Biaxial strain in the (11-20) plane as a control of the Fermi velocity in TaNbN2 (P-6m2)

For TaNbN2 (P-6m2), we seek the biaxial strain in the (11-20) plane giving a Fermi velocity of 4.08 ×10⁵ m/s, with a tolerance of 0.02 ×10⁵ m/s, from PBE calculations carried out in the unnamed code. Calculations are available only at 0, +1, +2 and +3 %.

The calculation at 0 %, the starting point, gives 4.30 ×10⁵ m/s.
The first run sat at the edge of the available settings and exceeded the target. The search therefore moved inward to +2 %, where the result was 3.97 ×10⁵ m/s.
Drawing a straight line through the last two results gives about +1.3 % for the target. At +1 %, the nearest setting available, the result is 4.09 ×10⁵ m/s.
With this, the search for 4.08 ×10⁵ m/s is complete after three runs.